A search over biaxial strain in the (0001) plane for the wanted minimum direct gap of InSe (P6_3/mmc)

Take InSe (P6_3/mmc). We change its biaxial strain in the (0001) plane until the minimum direct gap is 0.27 eV, within 0.04 eV. The calculations are PBE+D3, done in CP2K. There are runs at -4.5, -3, -1.5 and 0 %. Those are the only settings we can use.

The search begins at -3 %, which gives 0.80 eV. That is too high. One run does not tell us which way to go, so we try 0 %. It gives 0.26 eV. That result falls inside the tolerance. The search ends here, with two runs in total. If we interpolate between the runs, we get about -0.06 % for exactly 0.27 eV.